Our task is to find, among 12 crystals that contain hafnium, a crystal whose maximum zone-centre phonon frequency without LO shift equals 656 cm⁻¹ within 20 cm⁻¹. Calculations with PBE in SIESTA are carried out for one candidate at a time.

Earlier work has established the volume per atom of all candidates. The values are as follows.

```
candidate,volume per atom (Å³)
Hf2TiCN2 (P-3m1),11.4
HfNbC2 (P4/mmm),11.9
Sr2HfNbO6 (P4/mmm),13.8
ZrHf (WC type),23.0
HfN (NiAs type),11.8
ZrHf (R-3m),22.9
HfSi (Cmmm),17.8
HfTiO4 (I-4m2),13.0
Hf2Ni (antifluorite),19.7
HfSnO4 (P-4m2),11.8
Hf2CN (P4/mmm),12.2
HfNiSi (half-Heusler),16.1
```

Since earlier results for crystals that contain hafnium show that a larger volume per atom mostly accompanies a lower maximum zone-centre phonon frequency without LO shift, we let the volume per atom guide the choice. Starting with ZrHf (WC type), we obtain 129 cm⁻¹. As the result is too low, we proceed to HfTiO4, whose volume per atom of 13.0 Å³ is smaller. The calculation gives 663 cm⁻¹. The result matches the target of 656 cm⁻¹ within the tolerance, so this is the crystal we were looking for.